### On locating a prescribed lattice parameter a among crystals of space group R3m that contain carbon

Among 8 crystals of space group R3m that contain carbon, a crystal is sought whose lattice parameter a is 3.1011 Å, to within 0.0100 Å. For this purpose the lattice parameter a is calculated candidate by candidate with r2SCAN+rVV10 using VASP.

The candidates are listed below together with their mean atomic mass, which is already known.

```
candidate    mean atomic mass (u)
HfSnPbC                    129.10
ZrTaCN                      74.55
Si2C3                       18.44
Si5Ge3Sn2C4                 45.98
In2CS                       68.43
ZrCrCN                      42.31
NbVBC                       41.67
SiSnC2                      42.70
```

In earlier results for crystals of space group R3m that contain carbon, the lattice parameter a mostly rises with the mean atomic mass, a higher mean atomic mass going with a larger lattice parameter a. This trend guides the selection.

As the first candidate, SiSnC2 is taken. Its lattice parameter a comes out as 3.3094 Å. Since the value exceeds the target, a candidate with a lower mean atomic mass is chosen, namely Si2C3 (18.44 u). The calculation yields 2.7762 Å. A linear estimate from the last two results puts the target at a mean atomic mass of about 33.22 u. The closest remaining candidate is NbVBC (41.67 u), for which 3.1000 Å is obtained. With this, the crystal that was sought has been found.